Using r2SCAN+D3(BJ) in the unnamed plane-wave code, we vary the pressure for H4C8N (P-1) until its lattice parameter a comes to 3.561 Å, within 0.020 Å. The set of possible settings is limited to 0, 2, 3 and 4 GPa.

The search begins with a run at 4 GPa, which gives 3.455 Å.

Because pressure usually shortens the lattice parameters, a value that is too low calls for 3 GPa next. This run gives 3.503 Å.

From the last two runs, a linear estimate places the target at about 1.8 GPa. At 2 GPa, the nearest available setting, we obtain 3.560 Å.

That is within the tolerance, which ends the search after three runs.

The runs described above are listed here in the sequence in which they were done.

| pressure (GPa) | a (Å) |
|---|---|
| 4 | 3.455 |
| 3 | 3.503 |
| 2 | 3.560 |